We look among 12 crystals that contain silicon for a Young's modulus of 286.8 GPa, within 10.0 GPa. The Young's modulus is computed for a single candidate at a time, using PET-OMat-S in UPET 0.3.1.

The formation energy of every candidate is already known from earlier calculations. Here they are.

```
candidate,structure,formation energy (eV/atom)
CoNi7Si4,P-3m1,-0.486
W3Si5Ge,Fmm2,-0.247
TiTaSi2,Pmm2,-0.383
VCo4Ni3Si4,Pm,-0.450
Ni2PdRuSi8,P4/mmm,-0.336
CdSiAs2,R3m,0.041
Y2Re4SiGeC2,Amm2,-0.394
Zr2Ru3MoSi3,Amm2,-0.749
Zn2SiSnN4,Pc,-0.414
Hf6AlSiC4,P-6m2,-0.879
NiPt3Si3Ge,Pm,-0.559
Na2Al2SiAs,P4mm,-0.213
```

Earlier results give a useful hint, at least for crystals that contain silicon. The formation energies and Young's moduli mostly move in opposite directions. So a candidate with a higher formation energy likely has a lower Young's modulus.

The first candidate is Ni2PdRuSi8. Its Young's modulus comes out at 85.1 GPa.

Too low. Hf6AlSiC4 has a lower formation energy, namely -0.879 eV/atom, so it comes next. It gives 283.1 GPa.

This crystal is the one that was sought, and the search stops.